## How the uniaxial stress of La2Al4Cu3Ag3 (Amm2) responds to strain along [010] under uniaxial stress

We seek the strain along [010] under uniaxial stress for which the uniaxial stress of La2Al4Cu3Ag3 (Amm2) equals −1.78 GPa within 0.20 GPa. The calculations are done with PBE using VASP 6.6.1. Calculations could be carried out at -1.6, -0.8, +0.8 and +1.6 % and at no other settings.

Run one is at −0.8 %, with a result of −0.83 GPa. The value obtained so far is too high. Since more stretching needs more tensile stress, the search moves to −1.6 %. This run gives −1.72 GPa. This is close enough to the target value of −1.78 GPa. The search therefore ends.